The question is at which pressure the lattice parameter b of Si3Ge (C2/m) comes to 3.869 Å to within 0.003 Å. It is answered by calculations with Tersoff in LAMMPS 22 Jul 2025. No setting other than 0, 1, 2, 3 and 4 GPa can be used in the runs.

Run 1, at 4 GPa, gives 3.830 Å. At this stage the result is too low, and pressure usually shortens the lattice parameters. Setting 2 GPa is therefore run next. It gives 3.854 Å. On a linear estimate the target lies at about 0.7 GPa. Of the settings available, 1 GPa is nearest. It gives 3.867 Å. The result agrees with the target of 3.869 Å to within the tolerance, so the search is complete after three runs.